# Search for a target effective hole mass in a set of crystals of space group I-4m2 that contain arsenic

Which of 11 crystals of space group I-4m2 that contain arsenic has an effective hole mass of 0.103 mₑ, within 0.010 mₑ? The effective hole mass is calculated for one candidate at a time with PBE in CP2K.

For each candidate, the minimum direct gap has already been calculated. These values are as follows.

| candidate | minimum direct gap (eV) |
|---|---|
| AlGa2AsP2 | 1.216 |
| AlIn2AsP2 | 0.648 |
| Al2GaSb2As | 0.318 |
| AlGa4As5 | 0.355 |
| Al3SbAs2 | 1.113 |
| Al2GaAsP2 | 1.697 |
| Al5SbAs2P2 | 1.139 |
| AlB2AsP2 | 0.739 |
| AlGa2As2P | 1.020 |
| TaSi2AsO8 | 2.298 |
| AlIn2As2P | 0.390 |

Previous calculations on crystals of space group I-4m2 that contain arsenic show that a larger effective hole mass is mostly found together with a larger minimum direct gap. The next candidate is chosen with this in mind.

The first result, for TaSi2AsO8, is 0.553 mₑ. Being too high, the last result points to a smaller minimum direct gap. AlIn2As2P, with 0.390 eV, is calculated next and gives 0.080 mₑ. The value lies below the target. Moving to a larger minimum direct gap, the next choice is AlIn2AsP2 (minimum direct gap: 0.648 eV), with the result 0.133 mₑ. The search ends without a match. Based on the results so far and the rule guiding the search, the wanted crystal should have a minimum direct gap between 0.390 eV and 0.648 eV, yet none of the untried candidates falls in that range. The closest result was that of AlIn2As2P, at 0.080 mₑ.